Which of 11 crystals of space group P4/nmm has a density of states near the Fermi level of 0.27 states/eV per atom, within 0.04 states/eV per atom? The density of states near the Fermi level is calculated for one candidate at a time with PBE+D3(BJ) in GPAW. Previous calculations give the following volumes per atom for the candidates.

```
candidate  volume per atom (Å³)
Sb2Se                      25.2
SiSnTe                     23.8
HfSiTe                     20.7
GaAuSe2                    20.0
FeTe                       20.4
SnO                        17.3
NiSe                       16.6
InBi                       29.4
PbSO                       17.2
MoSO                       13.4
NiS                        15.6
```

The selection is guided by a trend seen in earlier results for crystals of space group P4/nmm: those with a larger volume per atom tend to have a lower density of states near the Fermi level.

The search starts with FeTe, and the result is 0.63 states/eV per atom. Since the value exceeds the target, the next candidate has a larger volume per atom. This is Sb2Se (25.2 Å³), which yields 0.44 states/eV per atom. The result is too high, so a crystal with a larger volume per atom is taken next: InBi, with a volume per atom of 29.4 Å³. It gives 0.29 states/eV per atom. This is the crystal that was sought, and the search ends here.